The question is which of 9 crystals of space group P4/m reaches a maximum atomic spin moment of 1.85 μB, with a tolerance of 0.06 μB. PBE calculations in VASP test one candidate at a time.

From earlier calculations, the mean nearest-neighbour distance of every candidate is already known.

```
candidate	mean nearest-neighbour distance (Å)
Fe5CuRh4	2.5674
MnFeMo4B4	2.1345
MnCr4FeB4	2.0352
Fe5NiRh4	2.5482
Fe5Rh4Ir	2.6020
FeCoMo4B4	2.1223
Fe5CoRh4	2.5413
MnFeW4B4	2.1371
Al5Co4Ni	2.4721
```

Among crystals of space group P4/m, a larger mean nearest-neighbour distance mostly goes with a larger maximum atomic spin moment, according to earlier results. The choice of candidate follows this.

Calculated first, Fe5CoRh4 gives a maximum atomic spin moment of 3.14 μB. That is too high, so a crystal with a smaller mean nearest-neighbour distance comes next: MnFeW4B4, with 2.1371 Å. It gives 1.82 μB. This crystal is the one that was looked for, so the search ends here.